## Crystals that contain gadolinium selected by maximum zone-centre phonon frequency without LO shift

Which of 9 crystals that contain gadolinium has a maximum zone-centre phonon frequency without LO shift of 234.4 cm⁻¹, to within 20.0 cm⁻¹? The maximum zone-centre phonon frequency without LO shift is obtained candidate by candidate from PBE calculations in the unnamed plane-wave code. Earlier calculations give the mean nearest-neighbour distance of each candidate, as listed in the following table.

```
candidate,mean nearest-neighbour distance (Å)
Gd2O3 (R-3c),2.29
GdPd2P2 (I4/mmm),2.50
GdCdHgPt (F-43m),3.05
GdTaO4 (P2/c),2.00
NaGdO2 (I4_1/amd),2.34
GdYSb2 (R-3m),3.11
GdPdRuSi2 (I-4m2),2.57
GdGa3O6 (C2/m),1.92
Gd2AlGaO6 (R-3),2.00
```

In earlier work on crystals that contain gadolinium, crystals with a larger mean nearest-neighbour distance were mostly found to have a lower maximum zone-centre phonon frequency without LO shift. The search uses this tendency to select candidates.

For the first candidate, GdGa3O6, the calculation gives 734.3 cm⁻¹. Since the result is too high, GdCdHgPt is chosen next for its larger mean nearest-neighbour distance (3.05 Å). Its calculation yields 116.4 cm⁻¹. A result below the target calls for a crystal with a smaller mean nearest-neighbour distance. The next candidate, GdPdRuSi2 (2.57 Å), gives 418.4 cm⁻¹. The search ended without a match. The results so far and the rule that guided the search place the wanted crystal at a mean nearest-neighbour distance between 2.57 Å and 3.05 Å, but none of the untried candidates lies in that range. The closest result was that of GdCdHgPt, at 116.4 cm⁻¹.